### Finding the biaxial strain in its plane that gives BiSbTe2Se (single layer) a chosen effective hole mass

For BiSbTe2Se (single layer), we search for the biaxial strain in its plane that gives an effective hole mass of 0.31 mₑ within 0.02 mₑ. The calculations use rSCAN in GPAW. Before these calculations, the crystal structures are relaxed with PBE. Calculations are possible at 0, +1, +2 and +4 % and at no intermediate or further settings.

The search begins at +4 %, where the result is 0.63 mₑ. A first result above the target at the outermost setting leaves only one direction open. The search therefore turns to +1 % and finds 0.56 mₑ.

We move further in the same direction, to 0 %, since the last step falls short. This yields 0.31 mₑ. The value falls within the tolerance, and the search concludes here.

For reference, the table below collects every run from the preceding paragraphs in chronological order.

```
strain (%)	hole mass (mₑ)
4	0.63
1	0.56
0	0.31
```